Using the unnamed code at the PBEsol level, we calculate the Young's modulus of 12 crystals that contain sodium one at a time until a value of 112 GPa, within 5 GPa, is found.

The volume per atom of each candidate, known from earlier calculations, is listed below.

```
candidate,volume per atom (Å³)
NaLiAl2Se4 (C222_1),25.144
K2Na3F5 (I4/mmm),15.278
NaLi3Cu4O4 (Imm2),12.321
NaSbSe2 (R-3m),25.333
NaMgF3 (cubic perovskite),11.929
NaScNCl (R3m),15.747
NaAuO (Cmme),18.448
Na2HfZnO4 (C2/m),11.519
Na3CrI6 (P-31c),35.432
NaLiAl2S4 (C222_1),21.677
NaTaO2 (P6_3/mmc),10.786
NaGaO2 (Pna2_1),13.196
```

The choice of candidates is guided by the observation, from earlier results for crystals that contain sodium, that a larger volume per atom tends to coincide with a lower Young's modulus.

NaSbSe2 is calculated first and gives 58 GPa. The result is below the target, so NaAuO, with a smaller volume per atom of 18.448 Å³, is calculated next and gives 19 GPa. The calculation for NaAuO runs against the rule of thumb, moving away from the target, so the volume per atom cannot be the only guide. We continue with the remaining candidates. With the value too low, a smaller volume per atom is sought, and NaTaO2 (10.786 Å³) is selected. It returns 277 GPa. A straight line through the last two results places the target at a volume per atom of about 15.686 Å³. Of the remaining candidates, NaScNCl (15.747 Å³) comes closest and gives 111 GPa. This crystal thus satisfies the target, and the search ends after four runs in total.